The question is at which biaxial strain in the (001) plane the volume per atom of Al5CuWMo (P4/mmm) reaches 14.70 Å³, within 0.02 Å³. I answered it with SevenNet-0 calculations in SevenNet. Settings other than -1.6, -0.8, 0, +0.8 and +1.6 % cannot be run.

Starting at 0 % gives 14.80 Å³. The value so far is too high. Since stretching a crystal usually gives it more volume, the next run was -1.6 %, which gave 14.59 Å³.

A linear estimate through the last two runs gives about -0.76 %. -0.8 % is the nearest setting there, with 14.69 Å³. This lies within the tolerance of the target, which ends the search.